Target: a minimum direct gap of 5.94 eV (tolerance 0.01 eV) for Li2S (antifluorite), to be reached by adjusting the shear strain between [110] and [001]. Method G0W0@PBE, code VASP. Structure relaxation was done separately, with PBEsol, before these calculations. Runs are possible at 0, +1.5, +3 and +4.5 % only.

The search begins at +3 %, which gives 5.99 eV. The value is too high, and a single point gives no direction. A second run at 0 % gives 6.07 eV. From the last two runs, a linear estimate gives roughly +4.9 %. The closest setting that can be used is +4.5 %. It yields 5.94 eV. This matches the target within tolerance. Three runs in total.

The following table gives all runs in the order in which they were carried out.

| strain (%) | minimum direct gap (eV) |
|---|---|
| 3 | 5.99 |
| 0 | 6.07 |
| 4.5 | 5.94 |